Among 11 crystals of three elements, the aim is to find a crystal with an elastic constant C33 of 142.13 GPa, within 10.00 GPa. Each candidate is calculated in turn, using MACE-MPA-0 in MACE. Earlier calculations already provide the volume per atom for every candidate, and these values are collected in the following table.

| candidate | structure | volume per atom (Å³) |
|---|---|---|
| Rb2AgI3 | P-3m1 | 42.4 |
| CeLu2H9 | P-3m1 | 8.4 |
| Al2In5Sb7 | R3m | 34.3 |
| ZrZn2Al | P4/mmm | 16.8 |
| CoMoSi2 | P4/mmm | 12.2 |
| ScGa3O6 | P-3m1 | 11.0 |
| Ga2In5As7 | R3m | 28.1 |
| CdCo6Ge6 | P6/mmm | 13.4 |
| CoNiPd | P3m1 | 12.7 |
| Co5CuAg6 | P3m1 | 14.8 |
| ZrHfO4 | I-4m2 | 14.6 |

Since, among crystals of three elements, the elastic constant C33 has mostly been lower where the volume per atom is larger, the workflow takes this into account when choosing the next candidate. The search starts with CoMoSi2, and the calculation gives 450.69 GPa. With the last result too high, Al2In5Sb7 is chosen next for its larger volume per atom of 34.3 Å³. Its calculation gives 79.75 GPa. Drawing a straight line through the two most recent results places the target near a volume per atom of 30.6 Å³. The nearest remaining crystal is Ga2In5As7, at 28.1 Å³, which yields 98.40 GPa. A linear estimate based on the last two results points to a volume per atom of about 13.6 Å³, so CdCo6Ge6, whose volume per atom of 13.4 Å³ is nearest among those left, is calculated next. It gives 351.65 GPa. Since the result lies above the target, a crystal with a larger volume per atom is taken next: ZrZn2Al, at 16.8 Å³, which gives 195.79 GPa. The search finishes without success after five runs. The computed values, read together with the selection rule, narrow the expected volume per atom to the range from 16.8 Å³ to 28.1 Å³, and no candidate that has not yet been run lies within it. The closest of the completed calculations was for Ga2In5As7, which gave 98.40 GPa.